One of 10 crystals that contain sulfur with a mean nearest-neighbour distance of 2.2389 Å, within a tolerance of 0.0200 Å, is sought. The candidates are calculated in turn with PBEsol, using the unnamed code.

The table below lists the known mean atomic mass of each candidate.

```
candidate           mean atomic mass (u)
Cd3PbS4 (Pm-3m)                     84.1
Cd6TeS5 (C2)                        80.2
GePbTeS (Pmm2)                     109.9
Zn3HgSeS3 (P3m1)                    71.5
Zn3Be2SeS4 (I-4m2)                  42.1
Y4S3O3 (Pnc2)                       50.0
Zn4PbS5 (R3m)                       62.9
Mg3HgTe3S (Pmm2)                    86.0
Li2SO4 (P2_1/c)                     15.7
CaCu2S2 (I4/mmm)                    46.3
```

The choice is guided by a trend seen in earlier results for crystals that contain sulfur: among them, a higher mean atomic mass mostly goes with a larger mean nearest-neighbour distance.

As the first candidate, Cd3PbS4 is taken. Its mean nearest-neighbour distance comes out as 2.7651 Å. A crystal with a lower mean atomic mass is needed because the last value is too high. The choice falls on Zn3Be2SeS4 (mean atomic mass 42.1 u), which gives 2.2322 Å. This crystal is therefore the one that was sought, and the search ends.